## Finding the biaxial strain in the (11-20) plane that gives InSb (wurtzite) a chosen volume per atom

The target is a volume per atom of 36.07 Å³ for InSb (wurtzite), within 0.05 Å³, and the variable to adjust is the biaxial strain in the (11-20) plane. Each run was a calculation with PBE in VASP 6.6.1. For this part of the report, the only settings that could be modelled were -1, -0.5, 0, +0.5 and +1 %.

Starting at 0 % gives a value of 36.53 Å³. It is known that stretching a crystal usually gives it more volume. As the result up to this point was too high, this pointed towards -1 %, which gave 36.07 Å³. This is within the tolerance, so the search ended here.